Elastic constant C44 screening of crystals that contain carbon

The task is to find which of 13 crystals that contain carbon has an elastic constant C44 of 28 GPa, within 5 GPa. We calculate the elastic constant C44 one candidate at a time with PET-OMAD-S in UPET.

The following table gives the formation energy of the candidates, taken from earlier calculations.

| candidate | structure | formation energy (eV/atom) |
|---|---|---|
| HfTaC2 | P-3m1 | -0.420 |
| MgZrOs2C4 | P4mm | 0.369 |
| Ta4C3N | Pm-3m | -0.800 |
| VC | rock salt | -0.541 |
| Zr3CN | R3m | -1.222 |
| ZrHf3Al2C2 | P3m1 | -0.726 |
| Ta2CS | R-3m | -0.752 |
| K2PtC2 | P-3m1 | -0.034 |
| NbRuCN | P-6m2 | -0.141 |
| ZrSiC2 | R3m | 0.045 |
| Zr3VC2N2 | R3m | -1.274 |
| V2SiC | P4/mmm | 0.151 |
| HfTaC | R3m | -0.638 |

Earlier results for crystals that contain carbon show that a higher formation energy mostly goes with a lower elastic constant C44. This guides the choice of the next candidate. We start with Ta2CS, which gives 66 GPa. The result exceeds the target. We move to a higher formation energy and take HfTaC2 (-0.420 eV/atom), which yields 117 GPa. The result for HfTaC2 moves away from the target, against the rule of thumb, so formation energy is not the only factor. The search continues. To bring the value down, we pick a crystal with a higher formation energy, V2SiC at 0.151 eV/atom. It gives 66 GPa. That is too high, so the next candidate has a higher formation energy: MgZrOs2C4, at 0.369 eV/atom. It gives 27 GPa. This crystal meets the target of 28 GPa, so the search ends after four runs.